Finding the biaxial strain in the (001) plane that gives ZrHf2TiO8 (C2/m) a chosen mean nearest-neighbour distance

Our target is a mean nearest-neighbour distance of 2.0187 Å for ZrHf2TiO8 (C2/m), within 0.0005 Å. We vary the biaxial strain in the (001) plane and calculate each setting with HSE06 in VASP. We treat the settings as a discrete list: 0, +0.5, +1 and +1.5 %. A run at any value outside this list is not possible.

At 0 %, our first run yields 2.0077 Å. The value so far is too low. Since stretching a crystal usually moves its atoms apart, we move to +0.5 %, which gives 2.0112 Å. A straight line through the last two runs reaches the target at about +1.57 %. The nearest available setting is +1.5 %, which gives 2.0185 Å. With this value inside the tolerance, the search is complete after three runs.